The aim here is to find the strain along [001] under uniaxial stress at which the maximum zone-centre phonon frequency without LO shift of Cd2SeS (P4/mmm) equals 216 cm⁻¹ to within 2 cm⁻¹. The calculations use PBEsol+D3 as implemented in SIESTA. Calculations are available only at -1.6, -0.8, 0, +0.8 and +1.6 %.

At -1.6 %, the starting point, the value is 243 cm⁻¹. A value that is too high at the extreme setting of the range leaves only one direction open. The search continued with 0 % and obtained 221 cm⁻¹. This moved toward the target without reaching it. Continuing in the same direction to +1.6 % gives 204 cm⁻¹. A straight line through the previous two results crosses the target at about +0.47 %. Taking the nearest available setting, +0.8 %, yields 216 cm⁻¹. This lies within the tolerance, and the search ends after four runs.